# Picking a crystal by its density of states near the Fermi level: a look at crystals that contain cobalt

Here the goal is a density of states near the Fermi level of 0.66 states/eV per atom, to within 0.02 states/eV per atom, and the candidates are 13 crystals that contain cobalt. Using r2SCAN in VASP 6.6.1, we calculate them one at a time. The atomic positions and cell shapes come from an earlier relaxation with PBEsol.

What we already know is the mean atomic mass of each crystal:

| candidate | mean atomic mass (u) |
|---|---|
| CoRh2 (fluorite) | 88.3 |
| CoCu2 (CdI2 type) | 62.0 |
| CoPd (WC type) | 82.7 |
| TiCo2PtSi4 (Pm) | 59.1 |
| AlCoPtRu2 (I4mm) | 96.6 |
| CoNiPt4Ru2 (R-3m) | 137.5 |
| CoAuC4 (R-3m) | 50.7 |
| Co2NiIr (P2_1/m) | 92.2 |
| Co6NiPt (P-6m2) | 75.9 |
| TaAl2CoNi2 (Amm2) | 68.5 |
| SrCo2As2 (I4/mmm) | 71.1 |
| CoPtB (Fmmm) | 88.3 |
| Co2AuSn (P-6m2) | 108.4 |

Past results for crystals that contain cobalt point the way, since a higher mean atomic mass in these crystals has mostly come with a higher density of states near the Fermi level.

The first candidate is CoAuC4, with a density of states near the Fermi level of 0.38 states/eV per atom.

The value lies below the target. A crystal with a higher mean atomic mass should help, so Co6NiPt (75.9 u) is next, giving 0.53 states/eV per atom.

A straight line through the last two results puts the target at a mean atomic mass of about 97.7 u. Of the crystals left, AlCoPtRu2 comes closest, at 96.6 u, and it gives 0.99 states/eV per atom.

A linear estimate from the last two results points to a mean atomic mass near 81.8 u. Of those still untested, CoPd is closest at 82.7 u, and it comes out at 0.89 states/eV per atom.

Here the search runs out of options. The results and the rule behind the search agree that the mean atomic mass should lie between 75.9 u and 82.7 u, and no candidate we have not yet tried comes within those bounds. For comparison, Co6NiPt got closest, at 0.53 states/eV per atom.